Problem: find the biaxial strain in the (001) plane for which the volume per atom of K4Ag2BiAs (Amm2) equals 32.4 Å³ within a tolerance of 0.1 Å³. Calculations use PBEsol in CP2K. Consider only -1.5, 0, +1.5 and +3 %, since runs at any other setting are not possible here.

We begin at +3 % and obtain 33.6 Å³. With the value too high, the next setting is chosen on the side indicated by the fact that stretching a crystal usually gives it more volume. This is +1.5 %, and the result is 33.0 Å³.

The line through the two most recent results meets the target at roughly 0.0 %. Rounded to an available setting, this is 0 %, giving 32.4 Å³. This lies within the tolerance, and the search ends.